Goal: among 12 crystals that contain oxygen, find one whose band gap is 7.45 eV within 0.20 eV. Method: HSE06@PBE calculations in GPAW, one candidate after another. Before these calculations, the structures had been relaxed with LDA, which is a different method. The mean atomic mass is known for all candidates and is given below.

| candidate | mean atomic mass (u) |
|---|---|
| SiO2 (C222_1) | 20 |
| SrO (zinc blende) | 52 |
| AlPO4 (C222_1) | 20 |
| ZrSiO4 (Amm2) | 31 |
| Ga2Cd3GeO8 (Cm) | 48 |
| Zn5Cd3O8 (Amm2) | 50 |
| LiAsO3 (R-3) | 26 |
| Cs4WSeO6 (P3) | 74 |
| HfO2 (I4_1/amd) | 70 |
| Li2SeO3 (Cc) | 23 |
| ZrSnPb2O6 (R3m) | 72 |
| Ta2O5 (Pbam) | 63 |

Earlier results for crystals that contain oxygen show that those with a higher mean atomic mass mostly have a smaller band gap. This rule guides the choice of the next candidate.

First, Ta2O5 is calculated. The result is a band gap of 4.87 eV.

To raise the result, we choose a lower mean atomic mass. The candidate ZrSiO4 (31 u) gives 6.50 eV.

The value is short of the target, so a crystal with a lower mean atomic mass comes next. For AlPO4, with 20 u, the result is 7.55 eV.

The result for AlPO4, 7.55 eV, meets the target. In total, three runs were made.